Matching a required mean nearest-neighbour distance within a set of crystals of space group P6_3/mmc

The task is to pick out, from 8 crystals of space group P6_3/mmc, a crystal whose mean nearest-neighbour distance is 3.00 Å within 0.04 Å. Candidates are run one after another with SevenNet-l3i5+D3(BJ) in SevenNet 0.13.0.

Known mean atomic mass for all candidates:

| candidate | mean atomic mass (u) |
|---|---|
| Rb3Mo2Cl9 | 54.8 |
| GaCuO2 | 41.3 |
| BaAgAs | 106.7 |
| CsCdBr3 | 97.0 |
| NaLiCO3 | 15.0 |
| InCuO2 | 52.6 |
| AlCuO2 | 30.6 |
| GaInO3 | 46.5 |

Guide for the search: among crystals of space group P6_3/mmc, the mean atomic mass and the mean nearest-neighbour distance have mostly risen together in earlier results, a higher mean atomic mass going with a larger mean nearest-neighbour distance.

Started with Rb3Mo2Cl9. Its mean nearest-neighbour distance comes out at 2.65 Å. That is below the target. Moved to a higher mean atomic mass with CsCdBr3, at 97.0 u. Result: 3.01 Å. This is the crystal sought (target 3.00 Å). Search stopped after two runs.